To find the share of Ga replaced by In at which AlGaO3 (R3c) attains a mean nearest-neighbour distance of 1.933 Å, within 0.003 Å, we performed a series of PBEsol calculations with Quantum ESPRESSO. Since runs are possible only at 0, 25, 50, 75 and 100 %, the answer is restricted to these values.

We began at 75 %, where the calculation yields 1.922 Å. With the value below the target and only one run available, we probed the dependence with a calculation at 50 %, which gives 1.909 Å.

Drawing a straight line through the last two points suggests that the target is reached at roughly 96 %. At the nearest available setting, 100 %, the calculation yields 1.933 Å. The result is thus within the tolerance, and the search concluded after three runs in total.